At what biaxial strain in the (0001) plane does SiC (R3m) reach an in-plane stress of 10.929 GPa, within 1.000 GPa? To find out, I run calculations with EDIP in LAMMPS. The calculations can be set up at -2.4, -1.2, +1.2 and +2.4 %, and at no other settings.

I start at -2.4 %, which gives -13.070 GPa.

The value so far is too low. Since more stretching needs more tensile stress, the next run moves to +1.2 %, which gives 5.921 GPa.

The straight line through the two latest points crosses the target at roughly +2.1 %. At +2.4 %, the nearest setting, the value is 11.444 GPa.

This meets the target of 10.929 GPa within the tolerance, which ends the search.

The table below lists all runs described above, in the order in which they were made.

| strain (%) | in-plane stress (GPa) |
|---|---|
| -2.4 | -13.070 |
| 1.2 | 5.921 |
| 2.4 | 11.444 |